Here the goal is an elastic constant C12 of 78.93 GPa, to within 5.00 GPa, and the candidates are 10 crystals of four elements. Using SCAN in VASP 6.6.1, we calculate them one at a time.

From previous calculations, the candidates have these values of volume per atom:

| candidate | volume per atom (Å³) |
|---|---|
| Al2InAsP2 (I-4m2) | 22.773 |
| Al2GaAsP2 (I-4m2) | 21.110 |
| Ba2ZrPbO6 (P4/mmm) | 15.235 |
| SrZrAl2O6 (P4/mmm) | 9.966 |
| Al3BiSbP (P3m1) | 27.019 |
| MgZrAl2O6 (P4/mmm) | 9.441 |
| ZrAl2PbO6 (P4/mmm) | 10.069 |
| Ba2ZrSnO6 (P4/mmm) | 14.470 |
| CaZrAl2O6 (P4/mmm) | 9.679 |
| SnPb3Te3Se (P4/mmm) | 32.372 |

The choice is guided by a pattern seen earlier in crystals of four elements. Those whose volume per atom is larger mostly have a lower elastic constant C12.

The search begins with Al2GaAsP2, giving 31.16 GPa.

That falls short of the target, which points to a smaller volume per atom. The choice is Ba2ZrPbO6, with a volume per atom of 15.235 Å³, and it comes out at 78.29 GPa.

With this result, the search is over: this is the crystal we wanted, found after two runs.